The task is to find, among 11 crystals of space group R-3m, a crystal with a volume per atom of 12.87 Å³, within 0.50 Å³. Each candidate is calculated in turn with SevenNet-l3i5 in SevenNet 0.13.0.

We already have the mean atomic mass for all candidates, as listed below.

```
candidate,mean atomic mass (u)
Ca2BrN,44
NiAg,83
CrMoC2,43
InAuSe2,117
ScMn3S4,42
Al2CS,25
LiAu4,159
CoSn,89
Sc3AlN4,27
ZnCd4O5,60
NaBiS2,74
```

Among crystals of space group R-3m, a higher mean atomic mass has mostly gone with a larger volume per atom in earlier results, which helps us decide what to try. Our first calculation is for ScMn3S4, and it gives a volume per atom of 16.89 Å³. We need to come down, so we try a lower mean atomic mass: Al2CS at 25 u, which gives 12.59 Å³. That is a hit: Al2CS gives 12.59 Å³, close enough to 12.87 Å³, found after two runs.